### Which thickness of a film with (11-20) faces brings the mean nearest-neighbour distance of AuPd (WC type) to a set value

For AuPd (WC type), the mean nearest-neighbour distance is to be brought to 2.687 Å, within 0.001 Å, by choosing the thickness of a film with (11-20) faces. Calculations with EAM in LAMMPS 22 Jul 2025 at different settings settle the question. Calculations are available only at 4.2, 5.6, 7 and 8.4 Å, so the answer has to be chosen from among these settings.

We begin at 8.4 Å and obtain 2.689 Å. We started at one end of the available settings, and the value there is too high. Only the settings on the opposite side can help, so the next run uses 5.6 Å and yields 2.672 Å.

The results at 5.6 Å and 8.4 Å lie on either side of the target. A run at 7 Å, between these settings, gives 2.687 Å. This meets the target of 2.687 Å within the tolerance, which ends the search.